Sought here is the biaxial strain in the (001) plane at which AuCl3 (P2_1/c) attains a volume per atom of 26.25 Å³, within 0.03 Å³, as calculated with r2SCAN+D3(BJ) in VASP. Calculations can only be run at 0, +0.75, +1.5 and +2.25 %.

With the first setting, 0 %, the value is 25.89 Å³. So far the value is too low. Since stretching a crystal usually gives it more volume, the next setting lies on the side that corrects this, and +1.5 % gives 26.26 Å³.

The target is reached at +1.5 %, with 26.26 Å³. Between the runs, interpolation gives about +1.459 % for exactly 26.25 Å³.